Calculations with PBEsol in VASP were run to find the biaxial strain in the (0001) plane that brings the mean nearest-neighbour distance of AlGa3InP5 (R3m) to 2.376 Å, within 0.001 Å. At present, runs can be set up at 0, +0.75, +1.5 and +2.25 % only.

With the first setting, +2.25 %, the value is 2.379 Å. Because stretching a crystal usually moves its atoms apart, a value that is too high calls for a move toward +1.5 %. The run there gives 2.376 Å. Since the result falls within the tolerance of the target, the search ends.